### Finding the share of Br replaced by Cl that gives CsScBr3 (cubic perovskite) a prescribed Young's modulus

The question to be answered is at which share of Br replaced by Cl the Young's modulus of CsScBr3 (cubic perovskite) reaches 54.64 GPa, within 0.50 GPa. It is answered by calculations with PBEsol in VASP. Calculations can be carried out at the following settings only: 0, 33.3, 66.7 and 100 %.

A first run is made at 66.7 %, and a value of 50.61 GPa is obtained. This is too low, and from a single run the direction of the next step cannot be known. A second run is therefore made at 33.3 %, giving 47.45 GPa. The change went the wrong way, and the search is turned around. At 100 %, a value of 54.87 GPa is found. This value is accepted, as it lies within the tolerance of the target. If the results are interpolated, exactly 54.64 GPa is expected at about 98.2 %.